## Selecting from crystals of two elements by their maximum zone-centre phonon frequency without LO shift

The aim is to find, among 10 crystals of two elements, a crystal whose maximum zone-centre phonon frequency without LO shift is 356.5 cm⁻¹ within 20.0 cm⁻¹. We calculate one candidate after another, using PBE+D3(BJ) in Quantum ESPRESSO 7.5. Earlier calculations provide the mean nearest-neighbour distance of every candidate. We collect them in the following table.

```
candidate     structure  mean nearest-neighbour distance (Å)
SiS2          CdI2 type                                 2.30
AgI              P4/nmm                                 2.89
CdBr2            P6_3mc                                 2.79
AlF3          ReO3 type                                 1.81
LiHg          CsCl type                                 2.81
AlAs        zinc blende                                 2.46
Na2S       antifluorite                                 2.79
AsF5               I4/m                                 1.77
AuBr           P4_2/ncm                                 2.49
BeCl2         CdI2 type                                 2.25
```

Among crystals of two elements, a larger mean nearest-neighbour distance has mostly gone together with a lower maximum zone-centre phonon frequency without LO shift in earlier results. This helps us decide which candidate to try.

Starting with AlF3, we get 645.0 cm⁻¹. Too high, so we move to a larger mean nearest-neighbour distance and try SiS2 (2.30 Å). Its result is 571.1 cm⁻¹. To bring the result down, we choose CdBr2, whose mean nearest-neighbour distance is larger at 2.79 Å. The calculation gives 177.1 cm⁻¹. Drawing a straight line through the last two points, we expect the target at a mean nearest-neighbour distance of roughly 2.57 Å. AuBr, with 2.49 Å, is nearest among those left. Its result is 241.9 cm⁻¹. The result is below the target, so we pick a crystal with a smaller mean nearest-neighbour distance. AlAs, at 2.46 Å, gives 359.8 cm⁻¹. This crystal meets the target of 356.5 cm⁻¹ within the tolerance, which ends the search after five runs.